Target: volume per atom of 12.852 Å³ for YMnO3 (P6_3/mmc), within 0.020 Å³. Setting to vary: biaxial strain in the (10-10) plane. Calculations with PBE in GPAW. We can compute at -1, 0, +1 and +2 % and at no other settings.

First run at 0 %: 12.747 Å³. So far the value is too low. We know that stretching a crystal usually gives it more volume. That points to +1 %, which gives 12.856 Å³.

This meets the target of 12.852 Å³. Done after two runs. For exactly 12.852 Å³, interpolation gives about +0.96 %.